# Searching bromine-doped crystals that contain selenium for a given maximum gap near the Fermi level

Among 8 bromine-doped crystals that contain selenium, I looked for one with a maximum gap near the Fermi level of 0.26 eV, give or take 0.04 eV. Each candidate was calculated separately with PBEsol in GPAW 26.7.0. For each candidate, the distance to the site's neighbours is already available from earlier calculations:

| candidate | crystal structure | defect | mean distance to neighbours (Å) |
|---|---|---|---|
| GaInSeS | – | Br-doped, sheet, cell of 36 atoms | 2.6936 |
| LiGaSe2 | Pna2_1 | Br-doped, cell of 32 atoms | 2.6481 |
| GeSb2Te3Se | – | Br-doped, sheet, cell of 28 atoms | 2.8879 |
| ZnCd2SeS2 | Imm2 | Br-doped, cell of 30 atoms | 2.7772 |
| GaSb3Te2Se4 | – | Br-doped, sheet, cell of 20 atoms | 3.0250 |
| W2MoSe3S3 | – | Br-doped, sheet, cell of 27 atoms | 2.6634 |
| Sn2SeS3 | Imm2 | Br-doped, cell of 24 atoms | 2.8834 |
| Mn2SeS | R-3m | Br-doped, cell of 28 atoms | 2.8582 |

Looking at earlier results for bromine-doped crystals that contain selenium, those with a larger distance to the site's neighbours tend to have a smaller maximum gap near the Fermi level. I used that to pick candidates.

The first calculation is for Br-doped Sn2SeS3. It gives 0.44 eV. That's above the target. Next is Br-doped GeSb2Te3Se, whose distance to the site's neighbours is larger at 2.8879 Å, and it gives 0.70 eV. Br-doped GeSb2Te3Se went in the opposite direction to what the distance to the site's neighbours suggested, so the distance to the site's neighbours is only a rough guide. Since the result is above the target, I picked a crystal with a larger distance to the site's neighbours, Br-doped GaSb3Te2Se4 with 3.0250 Å, and got 0.26 eV. It's within the tolerance, so this is the one. Total: three runs.